The aim is to find the share of Br replaced by Cl at which the formation energy of CsLiBr2 (P4/nmm) reaches -1.916 eV/atom, to within 0.010 eV/atom. This is determined from calculations with PET-OMat-S in UPET. Runs can be carried out at 0, 25, 50, 75 and 100 %, and nowhere in between.

Starting at 0 %, the result is -1.795 eV/atom. A value above the target from the first run, taken at an end of the range, leaves only one direction open. Next in that direction is 25 %, with a result of -1.851 eV/atom. A straight line through the last two runs reaches the target at about 54 %. The nearest available setting is 50 %, which gives -1.911 eV/atom. This lies within the tolerance, so the search ends here.

Each calculation mentioned above appears in the following table, ordered as it was run.

```
share replaced (%)  formation energy (eV/atom)
0                                       -1.795
25                                      -1.851
50                                      -1.911
```